**Selecting from crystals that contain chlorine by density**

Using PBE in Quantum ESPRESSO, candidates from 10 crystals that contain chlorine are calculated one after another until one has a density of 2.215 g/cm³, within 0.070 g/cm³.

Each candidate's mean atomic mass is known beforehand, as listed below.

```
candidate	structure	mean atomic mass (u)
Na2AsH2Cl	Pm	26
NaLi3Cl4	Pm-3m	23
NaAgCl2	R-3m	50
CsCl	zinc blende	84
Cs2NaLaCl6	Fm-3m	64
BaCl2	fluorite	69
Mg2PCl	P3m1	29
BaSbCl	Cc	98
KCl	CsCl type	37
Cs2InAgCl6	Fm-3m	70
```

Earlier results for crystals that contain chlorine show that those with a higher mean atomic mass mostly have a higher density. This guides the choice here.

Calculated first, NaAgCl2 has a density of 3.696 g/cm³. Too high, so next is NaLi3Cl4, with its lower mean atomic mass (23 u). It comes out at 2.041 g/cm³. The last two results, on a straight line, call for a mean atomic mass near 26 u. Na2AsH2Cl comes closest with 26 u and gives 2.132 g/cm³. That is too low, so a crystal with a higher mean atomic mass is next: Mg2PCl, at 29 u. It gives 2.165 g/cm³. This is the crystal that was sought, and the search ends.